Among 12 crystals of the Cu3Au type, we look for a Debye temperature of 198 K, within 10 K. One candidate at a time, PET-OMat-S calculations in UPET give the Debye temperature.

The table below lists the volume per atom of each candidate from earlier calculations.

```
candidate  volume per atom (Å³)
AcLa3                     38.87
Zr3Hf                     23.02
HfRh3                     15.27
MgAg3                     17.95
Mg3Bi                     24.78
CeSn3                     26.31
NbCo3                     12.10
LaIn3                     27.58
LaGa3                     22.45
FeIr3                     13.91
Mg3Hg                     21.39
LaTl3                     29.52
```

We choose candidates using a trend from earlier results for crystals of the Cu3Au type: where the volume per atom is larger, the Debye temperature is mostly lower.

Our first calculation, for Mg3Bi, yields 147 K. The value falls short, and Mg3Hg (volume per atom 21.39 Å³, which is smaller) comes next, giving 195 K. So this crystal is the one we look for, found after two runs.